**Crystals that contain aluminium screened for effective electron mass**

Which of 9 crystals that contain aluminium has an effective electron mass of 0.34 mₑ, within 0.02 mₑ? The effective electron mass is calculated with PBEsol in VASP, one candidate at a time. The band gap of every candidate has been calculated before. These values appear in the table.

```
candidate      structure  band gap (eV)
TiNbAlO6          P4_2nm           1.87
Al8As5P3            Amm2           1.25
Al2Ga3InAs4P2         Pm           0.86
AlGaIn2N4            R3m           0.32
Sc2Al2GaInN6          Cm           2.27
Al3GaSe6              R3           0.63
Al2InP2N            Imm2           0.84
AlSbO4            P3_221           2.64
Y2Sc2AlN5             Cm           0.37
```

We rely on a trend seen in crystals that contain aluminium. There, the effective electron mass is mostly larger when the band gap is larger. The trend applies only to crystals that contain aluminium. First comes AlGaIn2N4. The calculated effective electron mass is 0.07 mₑ. The value falls short. A larger band gap should help, so Al8As5P3 (1.25 eV) is next. It gives 0.31 mₑ. Since the result is too low, the next choice is TiNbAlO6, with a larger band gap of 1.87 eV. The calculation gives 1.24 mₑ. The range from 1.25 eV to 1.87 eV is where the wanted band gap should lie. That range follows from the results so far and the rule that guided the search. It contains no untried candidate. The closest result was 0.31 mₑ, for Al8As5P3. The search ends here without a match.